For MnCoB2 (Pmn2_1), the mean nearest-neighbour distance should reach 1.9324 Å, give or take 0.0003 Å. The setting varied is the thickness of a film with (100) faces, and each run uses SevenNet-0 in SevenNet. Runs are available only at the following settings: 4.5, 6, 7.5 and 9 Å.

The search starts at 6 Å, which gives 1.9330 Å. That is too high. One run does not show which way to go, so a second run follows at 9 Å. It gives 1.9480 Å.

The last step went the wrong way, so the next run is at 4.5 Å, on the other side. It gives 1.9323 Å. That is within the tolerance, so the search ends here.